Which pressure gives NiPdSiGe (Pmm2) the density we want

Here's the question. At what pressure does the density of NiPdSiGe (Pmm2) reach 7.88 g/cm³, within 0.01 g/cm³? We answer it with PBE calculations in Quantum ESPRESSO 7.5. Runs are possible at 0, 1.5, 3 and 4.5 GPa. That's the full list.

Start with 4.5 GPa. It comes out at 8.13 g/cm³.

Our value is too high. Because pressure raises the density, the next step is 3 GPa. It gives 8.05 g/cm³.

Put a straight line through those two points. The target sits at roughly -0.2 GPa. We run 0 GPa, the nearest setting, and get 7.88 g/cm³.

That is inside the tolerance. We end the search after three runs.